Calculations with vdW-DF-cx in SIESTA are carried out at several values of the biaxial strain in the (0001) plane until the in-plane stress of Sb (R-3m) lies within 0.200 GPa of −0.846 GPa. Results can be obtained at -2, -1, +1 and +2 % and at no other setting.

The first calculation, at −2 %, yields −1.658 GPa. The value so far is too low. Since more stretching needs more tensile stress, the next setting is +1 %, which gives 0.942 GPa. The straight line through the two most recent results meets the target at about −1.1 %. The nearest possible setting is −1 %, and it gives −0.882 GPa. That result lies within the tolerance, and the search is complete.